### Finding a wanted electron affinity within films that contain aluminium

Which of 14 films that contain aluminium has an electron affinity of 2.4 eV, within 0.1 eV? To answer this, PBE+D3 calculations in CP2K were run for one candidate at a time. The crystal structures had been relaxed with PBEsol before these calculations.

For reference, the candidates' band gaps from earlier calculations were as follows.

| candidate | crystal structure | film | band gap (eV) |
|---|---|---|---|
| AlInO3(11-20) | R3c | 10.3 Å | 1.869 |
| Al2SbAs(11-20) | P3m1 | 8.4 Å | 1.323 |
| InAlN2(11-20) | P3m1 | 5.0 Å | 0.763 |
| AlGaAsN(11-20) | R3m | 5.4 Å | 0.344 |
| AlIn2Sb3(100) | I-4m2 | 4.5 Å | 1.051 |
| AlGa2As3(11-20) | P3m1 | 6.0 Å | 0.231 |
| AlInCu2O4(11-20) | P-3m1 | 6.1 Å | 0.405 |
| GaAlSb2(100) | P-4m2 | 15.2 Å | 0.487 |
| GaAlN2(010) | Cm | 7.9 Å | 2.277 |
| Al5As2P3(100) | Imm2 | 3.9 Å | 2.203 |
| LaAlO3(11-20) | R-3c | 8.0 Å | 3.788 |
| AlGaBi2(11-20) | P3m1 | 4.5 Å | 1.150 |
| Al2GaN3(11-20) | P3m1 | 6.2 Å | 2.218 |
| Al2O3(0001) | R-3c | 8.7 Å | 4.979 |

Earlier results for films that contain aluminium showed that those with a larger band gap mostly had a smaller electron affinity. This trend guided the choice of candidates.

Candidate 1, AlGaAsN(11-20), gave an electron affinity of 4.7 eV. Since the value exceeded the target, LaAlO3(11-20) was chosen for its larger band gap of 3.788 eV. Its result was 2.4 eV. The match was found here, after two runs.